Which strain along [111] under uniaxial stress gives AlB3P4 (P-43m) a band gap of 0.871 eV, to within 0.006 eV? We find out by calculating with PBE in FLEUR MaX-R8.1. We don't relax the structures in these runs. That step uses PBEsol, a different method, and happens first. We can only run calculations at 0, +0.5, +1 and +1.5 %, so those are the settings we have to work with.

Our first try is at 0 %, and it comes out at 0.910 eV. Starting at an end of the range, we get a value that is too high. That leaves one direction to search in. +0.5 % comes next and gives 0.889 eV. We take a linear estimate through the last two runs: about +0.93 %. The nearest available setting, +1 %, gives 0.858 eV. The results for the neighbouring settings +0.5 % and +1 % straddle 0.871 eV, but neither comes within the tolerance. +1 % is the closer of the two and gives 0.858 eV. Joining the two results with a straight line, we reach 0.871 eV at about +0.79 %.